This search looks for the biaxial strain in the (0001) plane at which the in-plane stress of NbVCN (P3m1) comes to 18.6 GPa, within 2.0 GPa, using PBEsol in SIESTA. Our setup supports runs at -3, -1.5, +1.5 and +3 % only.

We start at +1.5 % and obtain 9.7 GPa. The value so far is too low. Since more stretching needs more tensile stress, the search moves to +3 %, which gives 17.9 GPa. That is within the tolerance, which ends the search after two runs.